## Search among crystals that contain carbon for a given Debye temperature

Question: which of 11 crystals that contain carbon has a Debye temperature of 461.75 K, within 20.00 K? The Debye temperature is calculated with PBEsol in VASP, one candidate at a time. The following table gives the mean atomic mass, known beforehand, for every candidate.

| candidate | structure | mean atomic mass (u) |
|---|---|---|
| Hf4CN | Cmmm | 123.33 |
| TiWC | P3m1 | 81.24 |
| CrMoC2 | P-3m1 | 42.99 |
| Si7GeC8 | F-43m | 22.83 |
| V3CN2 | Amm2 | 32.14 |
| MoC | WC type | 53.98 |
| Nb2Si2CN | P4mm | 44.67 |
| Hf2AlC | R-3m | 98.99 |
| Hf2GaC | R-3m | 109.68 |
| Nb4Si2CN | P-3m1 | 56.73 |
| NbW2CN2 | P3m1 | 83.44 |

Trend for crystals that contain carbon from earlier results: higher mean atomic mass, mostly lower Debye temperature. The search follows this trend.

Hf2GaC is taken first. Result: 382.96 K. The value is below the target. The next candidate, NbW2CN2, has a lower mean atomic mass (83.44 u) and gives 618.25 K. By a linear estimate, the target corresponds to a mean atomic mass of roughly 100.89 u. Of those left, Hf2AlC, at 98.99 u, is the closest and yields 400.54 K. Search ended without a match. From the results obtained and the search rule, the wanted crystal should have a mean atomic mass between 83.44 u and 98.99 u. No untried candidate falls in this interval. Closest result: Hf2AlC, with 400.54 K.